### Films with (100) faces screened for a wanted surface energy

Among 10 films with (100) faces, we looked for a surface energy of 2.53 J/m², within 0.07 J/m². The surface energy was computed with PET-OMAD-S+D3(BJ) in UPET for one candidate at a time. Earlier calculations provide the mean nearest-neighbour distance for all candidates. The table lists them.

| candidate | crystal structure | film | mean nearest-neighbour distance (Å) |
|---|---|---|---|
| Al3Sb2P(100) | Imm2 | 6.3 Å | 2.4391 |
| Al3In2As5(100) | Imm2 | 8.3 Å | 2.4692 |
| Sc5AlN6(100) | C2/m | 14.1 Å | 2.1075 |
| Al4GaSb5(100) | Imm2 | 8.7 Å | 2.6368 |
| SrCaTi2O6(100) | I-42m | 8.1 Å | 1.9727 |
| Sc2GeTe2Se2(100) | Imm2 | 5.6 Å | 2.6026 |
| ScNbO4(100) | Pmn2_1 | 6.8 Å | 1.8928 |
| AlB2N3(100) | I-4m2 | 8.1 Å | 1.5811 |
| Sc5InN6(100) | C2/m | 20.5 Å | 2.1949 |
| GaIn2AsP2(100) | Imm2 | 8.2 Å | 2.4456 |

For films with (100) faces, earlier results show that the surface energy is mostly lower where the mean nearest-neighbour distance is larger. The search made use of this. The first calculation, for Al4GaSb5(100), gives 0.83 J/m². To raise the result, we chose SrCaTi2O6(100), whose mean nearest-neighbour distance is smaller (1.9727 Å). This gives 1.55 J/m². The result falls short of the target. AlB2N3(100), with its smaller mean nearest-neighbour distance of 1.5811 Å, gives 2.58 J/m². This crystal meets the target of 2.53 J/m², and the search ends.